For ScGaB2N4 (P-42m) we are looking for the strain along [110] under uniaxial stress that gives a volume per atom of 9.14 Å³, with a tolerance of 0.01 Å³. The calculations use SevenNet-0 in SevenNet 0.13.0. Keep in mind that runs are possible only at -0.8, 0, +0.8 and +1.6 %, and at no other setting.

A first run at 0 % gives 9.11 Å³. Here the physics tells us where to go: stretching a crystal usually gives it more volume. Our value is too low, so we step to +0.8 % and get 9.14 Å³. That is within the tolerance of the target, so the search ends here.